LaBi2ClO4 (P4/mmm): finding the shear strain between [110] and [001] that gives a target mean nearest-neighbour distance

The aim is to find the shear strain between [110] and [001] at which the mean nearest-neighbour distance of LaBi2ClO4 (P4/mmm) reaches 2.444 Å, within 0.001 Å. Calculations with PET-OMat-S in UPET are used to answer this. Runs can be performed at 0, +0.75, +1.5 and +2.25 %, and at no settings in between.

The search begins at 0 %, with a result of 2.450 Å. The opening run sat at one end of the available settings, and the value it produced was too high. The remaining candidates all lie on one side, so +0.75 % comes next. Its result is 2.444 Å. This meets the target of 2.444 Å within the tolerance, so the search stops after two runs.